Which pressure brings the lattice parameter a of InAlN2 (P3m1) to 3.28 Å, within 0.01 Å, was established by successive PET-MAD-S 1.6 calculations with UPET. Only the settings 0, 5, 10, 15 and 20 GPa can be examined, as the runs are restricted to these values.

The search begins at 10 GPa, where the value is 3.24 Å. Because pressure usually shortens the lattice parameters, a result that is too low points to the side of the range where 5 GPa lies, and the run at that setting gave 3.27 Å. This lies within the tolerance, and the search ended there.